**Transverse speed of sound across crystals that contain yttrium: looking for a match to the target**

Among 10 crystals that contain yttrium, the task is to find one with a transverse speed of sound of 3.1 km/s, within 0.1 km/s. Candidates were run with PET-OMat-S in UPET 0.3.1, one by one. For reference, here is the volume per atom of every candidate, taken from previous calculations.

| candidate | structure | volume per atom (Å³) |
|---|---|---|
| CeY | R-3m | 30.9 |
| Y2ScInN4 | R-3m | 13.5 |
| YScN2 | Imma | 13.2 |
| Y3Al2InN6 | P31m | 15.2 |
| GdYGe2 | Amm2 | 23.5 |
| YGaN2 | P3m1 | 15.2 |
| Y3Al4N7 | C2/m | 11.6 |
| YSc4B2N7 | Cm | 12.1 |
| HoY3N4 | Pm-3m | 14.7 |
| CaY2Te2Se2 | P2/m | 32.1 |

Among crystals that contain yttrium, a larger volume per atom has mostly gone with a lower transverse speed of sound in earlier results, and the search uses this.

The first candidate is YSc4B2N7, whose transverse speed of sound comes out at 4.1 km/s. Too high, so we looked for a larger volume per atom. The choice is GdYGe2, whose volume per atom is 23.5 Å³, and the result is 2.6 km/s. Since the value is too low, the next candidate should have a smaller volume per atom. That is Y3Al2InN6, at 15.2 Å³, and it yields 3.1 km/s. So this is the crystal we were after, and no further candidates need checking.